Using AM05 in VASP 6.6.1, we calculate the effective hole mass of candidates from a set of 12 crystals of 5 elements, one at a time, until one lies within 0.10 mₑ of 1.26 mₑ. Structure relaxation was done beforehand, using PBE.

Here are the band gaps of the candidates, all from earlier calculations.

```
candidate,structure,band gap (eV)
CsRbCdSnI6,P2/m,0.82
LaZnTlMoO6,F-43m,1.37
CsRbCdSnI6,Pm,0.83
MgZnSiGeO6,R3,3.40
Ba2ZrHfSO5,Imma,2.41
Y3Sc2Al6InN12,P31m,2.01
LaTlCdMoO6,F-43m,1.89
Cs4CaSn2PbBr12,I4/mmm,1.33
CaLaTlMoO6,F-43m,1.57
Li4AlGa2InO8,C2,2.84
ZnCdGeSnO6,R3,1.51
CsRbKScH6,F-43m,2.77
```

Among crystals of 5 elements, a larger band gap mostly goes with a larger effective hole mass, according to earlier results. That helps us decide which candidate to try.

First we calculate Ba2ZrHfSO5 and get 0.92 mₑ. To bring the result up, we choose CsRbKScH6, whose band gap of 2.77 eV is larger. Its result is 1.26 mₑ. This crystal meets the target of 1.26 mₑ within the tolerance, so we stop after two runs.